Calculations with PBE in GPAW were used to find which of 13 films with (110) faces has an electron affinity of 3.467 eV, within 0.100 eV. We calculated one candidate at a time.

The following table reports, for each candidate, the band gap obtained in earlier calculations.

| candidate | crystal structure | film | band gap (eV) |
|---|---|---|---|
| CaO(110) | rock salt | 13.7 Å | 2.22 |
| CdSe(110) | zinc blende | 13.1 Å | 1.12 |
| In2AsN(110) | – | 9 Å, N at the surface | 0.18 |
| SiSn(110) | zinc blende | 8.6 Å, H-capped | 1.16 |
| SrC2(110) | I4/mmm | 8.7 Å | 1.79 |
| NaCl(110) | rock salt | 8.1 Å | 4.32 |
| SiO2(110) | – | 12 Å, O at the surface | 4.20 |
| BaTe(110) | rock salt | 17.5 Å | 1.32 |
| Na4H3F(110) | P4/mmm | 7.2 Å | 3.49 |
| Li2S(110) | antifluorite | 8.1 Å | 3.57 |
| SnPb3Te3Se(110) | P4/mmm | 12.9 Å | 0.59 |
| Sc2Al2InN5(110) | C2/m | 8.8 Å | 0.64 |
| Si(110) | diamond | 5.8 Å, H-capped | 1.51 |

In earlier results for films with (110) faces, crystals whose band gap is larger mostly have a smaller electron affinity. We rely on this trend when selecting candidates.

The first candidate was NaCl(110), with an electron affinity of 2.038 eV. The last result fell short of the target. We therefore moved to a smaller band gap and calculated CaO(110) (2.22 eV), obtaining 1.429 eV. CaO(110) did not follow the rule of thumb, since its result lay further from the target. The band gap is thus only a partial guide. With the result below the target, we turned to In2AsN(110), whose band gap of 0.18 eV is smaller. It yielded 4.661 eV. A straight line through the last two results puts the target at a band gap of about 0.93 eV. Of the remaining candidates, CdSe(110) comes nearest, at 1.12 eV, and it gave 4.576 eV. With the result above the target, we turned to Si(110), whose band gap of 1.51 eV is larger. It yielded 3.378 eV. It is therefore the crystal that was looked for. The search required five runs.